Which biaxial strain in the (0001) plane gives Si3Ge5 (P3m1) a volume per atom of 22.69 Å³, within 0.03 Å³? Runs with PBE in GPAW settle it. The search is limited to 0, +0.5, +1 and +1.5 %, as runs at other settings are not possible.

At 0 % the result is 22.50 Å³.

The value so far is too low. Since stretching a crystal usually gives it more volume, the next setting is +0.5 %. It gives 22.68 Å³.

Close enough to the target. Search finished after two runs.